TaNbC (P3m1): vary biaxial strain in the (11-20) plane until the in-plane stress is -7.43 GPa (tolerance 2.00 GPa). Calculated with PBEsol using GPAW 26.7.0. Runs are available only at -3, -1.5, +1.5 and +3 %.

At -3 %: -17.02 GPa. -1.5 % was chosen next because more stretching needs more tensile stress and the value so far is too low. It gives -8.14 GPa. The result is close enough to -7.43 GPa. Search ends.